## LaYO3 (P3m1): finding the biaxial strain in the (10-10) plane that gives the wanted minimum direct gap

I looked for the biaxial strain in the (10-10) plane that gives LaYO3 (P3m1) a minimum direct gap of 4.88 eV, allowing 0.01 eV either way. The calculations use mBJ in VASP. The geometries come from an earlier relaxation with r2SCAN. The available runs cover 0, +1.5, +3 and +4.5 % and nothing in between.

The first run, at 0 %, gives 5.04 eV.

My first run used a setting at one end of the available range, and the value came out too high. That left only the settings on one side. I ran +3 % next, and it gave 4.93 eV.

Drawing a straight line through the last two results puts the target at about +4.4 %. At +4.5 %, the nearest setting I can use, the result is 4.88 eV.

This result meets the target within the tolerance, and three runs were enough.